For Ti (hcp), the biaxial strain in the (0001) plane is varied until the density comes to 4.67 g/cm³ within 0.01 g/cm³. Runs use LAMMPS with MEAM. The available settings are -1.5, 0, +1.5 and +3 %. Runs at other settings are not possible.

A first run at +1.5 % yields 4.50 g/cm³.

The current value is too low. Since stretching a crystal usually lowers its density, the next run uses 0 %, which gives 4.58 g/cm³.

Drawing a straight line through the last two runs puts the target at about -1.7 %. The run at -1.5 %, nearest to it, gives 4.67 g/cm³.

The result lies within the tolerance of the target, and the search stops after three runs.